This section describes how I searched for the strain along [0001] under uniaxial stress at which the band gap of ZrSn3S8 (R-3m) equals 0.52 eV within 0.01 eV, with calculations at the PBEsol level in VASP. Only 0, +1.2, +2.4 and +3.6 % can be used as settings.

The first run, at +2.4 %, gives 0.49 eV.

Because the result is too low and a single point gives no direction, the next run was at +1.2 %. It yields 0.52 eV. This is within the tolerance of the target, so I stopped the search here.